# Selection of crystals of space group P4/mmm by transverse speed of sound

SevenNet-0 calculations in SevenNet are used to find, among 16 crystals of space group P4/mmm, one with a transverse speed of sound of 2.451 km/s. A result within 0.090 km/s counts as a match. Candidates are calculated one by one. The table below gives the known mean atomic mass of every candidate.

```
candidate   mean atomic mass (u)
FePt                       125.5
Ta3WMo2                    153.1
Sc3GaN4                     32.6
HfTiN2                      63.6
Ba2ZrRuO6                   56.3
TiTaCo6                     72.8
BaCaHf2O6                   63.0
K2ZnCdF6                    37.0
SnPb3Te3Se                 150.3
Ca2MgSbN                    48.0
KLaHf2O6                    63.1
ZrAl2PbO6                   44.8
HfTiCN                      63.1
SrSn2PbO6                   62.8
CaCuO2                      33.9
Ta3Nb                      158.9
```

Among crystals of space group P4/mmm, those with a higher mean atomic mass mostly have a lower transverse speed of sound. The search uses this as a guide.

Starting with HfTiN2 gives 3.426 km/s. This is too high. A crystal with a higher mean atomic mass is next: FePt, with 125.5 u. It gives 1.976 km/s. The value falls short. Moving to a lower mean atomic mass, the next candidate is TiTaCo6 (72.8 u). It gives 2.415 km/s. TiTaCo6 meets the target with 2.415 km/s.